For AlGa4As5 (Cm), the strain along [010] under uniaxial stress is sought at which the density equals 4.78 g/cm³ within a tolerance of 0.01 g/cm³. The density is calculated with PBE using GPAW 26.7.0. Calculations are available only at -2, -1, 0, +1 and +2 %.

The search begins at 0 %, where the result is 4.73 g/cm³.

The value obtained so far is too low. Since stretching a crystal usually lowers its density, the next setting is -1 %, which gives 4.75 g/cm³.

A straight line through the last two runs reaches the target at about -2.5 %. The nearest available setting lies at -2 %, where the result is 4.78 g/cm³.

This satisfies the tolerance. The search therefore ends, having required three runs in total.